**Crystals that contain silicon: identification of a crystal with a specified effective hole mass**

Task: among 13 crystals that contain silicon, find one with an effective hole mass of 1.472 mₑ ± 0.060 mₑ. Candidates are calculated one by one with PBE in GPAW. The band gap of each candidate, taken from earlier calculations, is listed below.

<table>
<tr><th>candidate</th><th>band gap (eV)</th></tr>
<tr><td>TiSi2SnO8 (Pm)</td><td>1.6</td></tr>
<tr><td>NaLiSi2 (C2/c)</td><td>0.6</td></tr>
<tr><td>SiGe (C2/m)</td><td>0.5</td></tr>
<tr><td>Si5Ge (Pmma)</td><td>0.6</td></tr>
<tr><td>VCoSi (half-Heusler)</td><td>0.6</td></tr>
<tr><td>HfSiSn2O8 (Immm)</td><td>1.9</td></tr>
<tr><td>Zn3SiO5 (R3m)</td><td>1.0</td></tr>
<tr><td>Li2CdSiTe4 (I-4)</td><td>1.7</td></tr>
<tr><td>TiSiC2 (Cm)</td><td>1.0</td></tr>
<tr><td>Si2SnC3 (Imm2)</td><td>1.1</td></tr>
<tr><td>Si9Ge3N16 (P1)</td><td>3.7</td></tr>
<tr><td>SiGeSn2O8 (P-1)</td><td>1.3</td></tr>
<tr><td>Si4SnC5 (Imm2)</td><td>0.9</td></tr>
</table>

For crystals that contain silicon, a larger band gap has mostly been found together with a larger effective hole mass in earlier results. The next candidate was selected on this basis. The search begins with VCoSi, which gives 0.719 mₑ. This is too low, so a crystal with a larger band gap is taken next: TiSi2SnO8, with 1.6 eV. It gives 1.617 mₑ. By the linear estimate, the band gap should be about 1.4 eV. Nearest among the remaining crystals: SiGeSn2O8, 1.3 eV, giving 1.506 mₑ. This result meets the target of 1.472 mₑ, so the crystal sought has been found, after three runs.